Progress on finding the pressure that gives CrPI (P-6m2) the wanted maximum atomic spin moment

Our aim was to locate the pressure at which CrPI (P-6m2) has a maximum atomic spin moment of 3.742 μB, allowing a deviation of 0.010 μB, and we did this through a series of r2SCAN calculations in VASP. The structures used here were relaxed beforehand with rev-vdW-DF2. Only the settings 0, 2, 4 and 8 GPa were available for runs, and no values between them have been computed.

Our starting point was 0 GPa, where the calculation gave 3.818 μB. Since the first result was too high and had come from a setting at the edge of the range, every remaining candidate lay on a single side of it. The search moved to 2 GPa, and this run gave 3.797 μB. Drawing a straight line through the two most recent results puts the target near 7.2 GPa. We therefore chose 8 GPa, which is as close as the settings allow, and found 3.720 μB. Since the results at 2 GPa and 8 GPa bracket the target, the next run was placed at 4 GPa, in between, and gave 3.776 μB. The settings 4 GPa and 8 GPa are neighbours, and the target of 3.742 μB lies between their results, yet both miss it by more than the tolerance allows. The closest result came from 8 GPa, at 3.720 μB, and a linear interpolation suggests the target would be reached at about 6.4 GPa.